Finding the share of Sb replaced by Nb that gives Sb2O5 (Cmcm) a chosen lattice parameter c

Task: find the share of Sb replaced by Nb that gives Sb2O5 (Cmcm) a lattice parameter c of 9.712 Å, within 0.030 Å. The answer comes from PBEsol calculations done in Quantum ESPRESSO 7.5. The available settings are 0, 25, 50, 75 and 100 %, and no others can be run.

The first run, at 50 %, gives 9.921 Å. The value is too high. With only one run the direction is unknown, so the next run is at 25 %. It gives 9.808 Å. Drawing a straight line through the last two results puts the target near 4 %. The next run is at 0 %, the nearest setting available, and gives 9.701 Å. This is within the tolerance. The search is complete.